The task is to find the pressure at which AlCd3Ni3As (Pmm2) has a density of 8.497 g/cm³, within 0.030 g/cm³. The calculations use PET-OMat-S in UPET. The available settings are limited to 0, 2.5, 5 and 7.5 GPa.

The first run, at 0 GPa, gives 7.874 g/cm³. So far the value is too low. It is known that pressure raises the density. This points to 2.5 GPa as the next setting. The result is 8.108 g/cm³.

Joined by a straight line, the last two runs reach the target at about 6.7 GPa. So the next run is at 7.5 GPa, the nearest setting available. It gives 8.496 g/cm³. This meets the target of 8.497 g/cm³. The search took three runs.